**Searching among crystals of space group Cmc2_1 for a crystal with a chosen electronic permittivity**

This search looks among 12 crystals of space group Cmc2_1 for an electronic permittivity of 5.6 within 0.2. Each candidate is calculated in turn with r2SCAN in the unnamed plane-wave code. Listed here is band gap for the candidates, as found in earlier calculations.

| candidate | band gap (eV) |
|---|---|
| B3Sb2P | 1.11 |
| LuTaO4 | 4.04 |
| YTaO4 | 4.12 |
| Cu2SiS3 | 1.54 |
| Ga2BP3 | 1.42 |
| LaTaO4 | 3.88 |
| Sc2GaN3 | 1.42 |
| BaZnF4 | 5.44 |
| ScTaO4 | 4.15 |
| Ti2N2O | 2.44 |
| MgZrTiO5 | 3.74 |
| ZnCd2Te3 | 1.37 |

For crystals of space group Cmc2_1, earlier results indicate that electronic permittivity mostly falls where band gap is larger. The search uses this to pick candidates. Starting with B3Sb2P, the calculation gives 10.5. Too high. Next is YTaO4, whose band gap of 4.12 eV is larger, with a result of 4.4. From the last two results, a straight line points to a band gap of about 3.53 eV. Closest to that is MgZrTiO5, with 3.74 eV, which gives 4.2. That is further from the target than before, so the band gap of MgZrTiO5 did not predict it well. The search continues. Since the result is too low, Ti2N2O is chosen next for its smaller band gap of 2.44 eV, and it gives 5.5. That matches 5.6 closely enough, so the search stops after four runs.